## A target surface energy among films with (11-20) faces

We search 14 films with (11-20) faces for a surface energy of 0.73 J/m². The tolerance is 0.08 J/m². Candidates are calculated one at a time with LDA in VASP. Previous calculations already give one property for each candidate. That property is the mean nearest-neighbour distance. The table shows it.

| candidate | crystal structure | film | mean nearest-neighbour distance (Å) |
|---|---|---|---|
| K2BrCl(11-20) | R-3m | 6.6 Å | 3.047 |
| Al2Ga2InAs5(11-20) | R3m | 6.1 Å | 2.445 |
| SrAgAs(11-20) | P6_3/mmc | 8.9 Å | 2.704 |
| Ga2In2As3P(11-20) | R3m | 8.2 Å | 2.437 |
| HfTiC2(11-20) | R-3m | 7.8 Å | 2.123 |
| WN(11-20) | WC type | 4.3 Å | 2.084 |
| Al5SbAs3P(11-20) | R3m | 4.0 Å | 2.382 |
| Zr2HfS6(11-20) | P-3m1 | 7.0 Å | 2.447 |
| GaAlN2(11-20) | P3m1 | 7.8 Å | 1.850 |
| Hg2AsI(11-20) | R3m | 4.5 Å | 2.583 |
| Mg2SeS(11-20) | R3m | 18.2 Å | 2.432 |
| LiNbO3(11-20) | R3c | 7.6 Å | 1.874 |
| ZnTe(11-20) | wurtzite | 6.4 Å | 2.553 |
| MgZn2CdO4(11-20) | P3m1 | 6.5 Å | 1.918 |

Earlier results on films with (11-20) faces help here. Where the mean nearest-neighbour distance is larger, the surface energy is mostly lower. The next candidate is chosen on this basis.

1. First candidate: Ga2In2As3P(11-20), with a surface energy of 0.64 J/m².
2. The result is too low. Mg2SeS(11-20) has a smaller mean nearest-neighbour distance, namely 2.432 Å. It comes out at 0.62 J/m².
3. The rule of thumb does not hold for Mg2SeS(11-20). Its result moved away from the target. Clearly, the mean nearest-neighbour distance is not the only factor. We are below the target. We pick a crystal with a smaller mean nearest-neighbour distance. That is HfTiC2(11-20), with 2.123 Å, and it gives 4.00 J/m².
4. We are above the target. We pick a crystal with a larger mean nearest-neighbour distance. That is Al5SbAs3P(11-20), with 2.382 Å, and it gives 0.69 J/m².

This is the crystal we were looking for. Its result matches the target, 0.73 J/m².